The goal was to identify which of 10 crystals that contain sodium has an elastic constant C33 of 91.7 GPa to within 2.0 GPa. For this purpose, the elastic constant C33 was calculated with PET-OMat-S in UPET 0.3.1, one candidate after another. The candidates and their volume per atom, taken from earlier calculations, are summarised in the following table.

```
candidate          volume per atom (Å³)
NaAsTeSe (P3m1)                   34.68
KNaGe7 (P3m1)                     22.56
NaIrS2 (P-3m1)                    18.42
NaLaPI (P4/mmm)                   30.44
Na3Sb (P6_3/mmc)                  29.92
Ba3NaP (P6_3/mmc)                 55.12
NaAgB2C2 (P-3m1)                   9.87
NaGe2BiP4 (I-4)                   24.33
Na4HgAs2 (R-3m)                   28.98
NaAgSe (P4/nmm)                   22.38
```

Earlier results for crystals that contain sodium show that those with a larger volume per atom mostly have a lower elastic constant C33, and this trend guided the choice among the candidates.

The first candidate, NaLaPI, gives an elastic constant C33 of 62.9 GPa. This is below the target, so we turned to a crystal with a smaller volume per atom, namely KNaGe7 (22.56 Å³), which gives 51.4 GPa. The value for KNaGe7 departs further from the target, against the expected trend, so the volume per atom evidently does not determine the outcome on its own. We nevertheless continued the search. As the value lies below the target, the search continued with NaAgB2C2, which has a smaller volume per atom of 9.87 Å³ and gives 185.6 GPa. A straight line through the last two results puts the target at a volume per atom of about 18.75 Å³. Of the candidates left, NaIrS2 comes nearest, with 18.42 Å³. It gives 90.6 GPa. This crystal is therefore the one sought, and the search ended after four runs.